The task is to pick, from 13 crystals of space group I-42m, one with a band gap of 1.192 eV, allowing 0.080 eV either way. The band gap of each candidate is calculated with PBE in GPAW, one at a time. Before these calculations, the structures had been relaxed with another method, PBEsol. For each candidate we already know the mean atomic mass, as the following table shows.

```
candidate     mean atomic mass (u)
Cs6ZnCoCl10                  70.90
MgCu2SnSe4                   73.25
BaLi2GeSe4                   67.47
Mn6Ga2Fe6AsP                 56.88
TiZnCu2S4                    46.07
ZnCu2SiTe4                   91.37
Zn4TeSeS2                    66.53
SrZr2PbO6                    57.33
BaCaTi2O6                    36.91
SrTi2PbO6                    48.65
Au2HgGeS4                    99.42
KLaTi2O6                     36.97
GaIn3Te4                    115.57
```

Among crystals of space group I-42m, earlier results show that the band gap is mostly smaller when the mean atomic mass is higher. This guided which candidate we tried.

The first candidate is GaIn3Te4, and its band gap comes out as 0.000 eV.

Since we are below the target, we look for a lower mean atomic mass. For ZnCu2SiTe4 it is 91.37 u, and the result is 0.237 eV.

The result is below the target. Following the rule of thumb, we turn to a lower mean atomic mass and try Cs6ZnCoCl10 (70.90 u), which gives 1.237 eV.

This is the crystal we were looking for, so the search ends here after three runs.